Finding the thickness of a film with (10-10) faces that gives ZnTe (wurtzite) a wanted band gap

At which thickness of a film with (10-10) faces does the band gap of ZnTe (wurtzite) reach 1.47 eV, within 0.03 eV? We answer this with PBE calculations in GPAW. The choice is limited to 3.8, 7.5, 11.3 and 15.1 Å, the only settings at which runs can be made.

We start at 11.3 Å and get 1.57 eV. The value is too high. With only one run we cannot yet tell which direction lowers it, so a second run follows at 15.1 Å: 1.46 eV. That is close enough to the target of 1.47 eV, and we are done after two runs.